I looked for a crystal among 11 crystals that contain zinc with a band gap of 1.4 eV within 0.1 eV, calculating one candidate at a time with r2SCAN+D3(BJ)-ATM+SOC in the unnamed code.

Each candidate's mean atomic mass is known beforehand and listed here.

| candidate | structure | mean atomic mass (u) |
|---|---|---|
| HgZnTe2 | R3m | 130.3 |
| ZnBeTe2 | R3m | 82.4 |
| Zn3Be3TeSe5 | Cm | 62.1 |
| ZnSe | zinc blende | 72.2 |
| Zn5CdTe6 | P31m | 100.4 |
| ZnBeTeSe | P1 | 70.2 |
| ZnS | zinc blende | 48.7 |
| ZnO | zinc blende | 40.7 |
| Zn3Be3Te4Se2 | P1 | 74.3 |
| ZnTe | zinc blende | 96.5 |
| ZnBeSe2 | R3m | 58.1 |

The choice of candidates rests on earlier results for crystals that contain zinc: those with a higher mean atomic mass mostly have a smaller band gap. ZnBeTeSe comes first. The calculation gives 2.0 eV. That is too high, so the next candidate has a higher mean atomic mass: ZnTe, at 96.5 u. It gives 1.6 eV. A straight line through the last two results puts the target at a mean atomic mass of about 109.7 u. Of those left, Zn5CdTe6 comes nearest (100.4 u), and it gives 1.4 eV. That meets the target of 1.4 eV, and the search stops after three runs.